## Search over strain along [001] under uniaxial stress for a wanted minimum direct gap of KNaAl2Te4 (I422)

At which strain along [001] under uniaxial stress would the minimum direct gap of KNaAl2Te4 (I422) come to 1.508 eV, within 0.004 eV? This was determined by PBEsol calculations in the unnamed code. Calculations could be carried out only at -3, -1.5, 0, +1.5 and +3 %.

A first calculation was made at 0 %. The result was 1.488 eV. The result was too low. With only one point, the direction was unknown, so +1.5 % was tried next, and it gave 1.468 eV. Following a straight line through the last two points, the target was expected at about -1.5 %. The next run, at -1.5 %, gave 1.510 eV. The tolerance was met at this point, and the search ended.